## Adjustment of pressure to reach a set mean nearest-neighbour distance for NbS (NiAs type)

The question was at which pressure the mean nearest-neighbour distance of NbS (NiAs type) would be 2.474 Å, with a tolerance of 0.001 Å. It was answered by runs with LDA in SIESTA. Calculations could be carried out only at 0, 2.5, 5 and 7.5 GPa.

Starting at 0 GPa, the calculation returned 2.491 Å.

The value so far was too high. Since pressure usually brings the atoms closer together, the next run used 2.5 GPa, which gave 2.482 Å.

A linear estimate from the last two runs gave about 4.7 GPa, and the calculation was therefore made at 5 GPa, the nearest setting, yielding 2.474 Å.

At 5 GPa the value of 2.474 Å met the target, and the search ended after three runs.